Required biaxial strain in its plane for a target minimum optical phonon frequency in Sb2TeSe2 (single layer)

Task: find the biaxial strain in its plane at which the minimum optical phonon frequency of Sb2TeSe2 (single layer) reaches 36 cm⁻¹, within 2 cm⁻¹. Calculations use PBE in VASP. Results can be obtained only for 0, +1.5, +3 and +4.5 %.

First run, at 0 %: 44 cm⁻¹.

Too high on the first run, which used an end setting. The remaining settings all lie on one side. Next: +1.5 %. Result: 42 cm⁻¹.

Moving the right way, but not yet there. Next run: +3 %. It gives 39 cm⁻¹.

The last two points, joined by a straight line, hit the target near +4.5 %. Next run: +4.5 %. Result: 31 cm⁻¹.

The target 36 cm⁻¹ sits between the results for +3 % and +4.5 %. These settings are neighbours, and no setting lies between them. Neither result is within the tolerance. Best result: 39 cm⁻¹, from +3 %. Estimated crossing point on a straight line: about +3.6 %.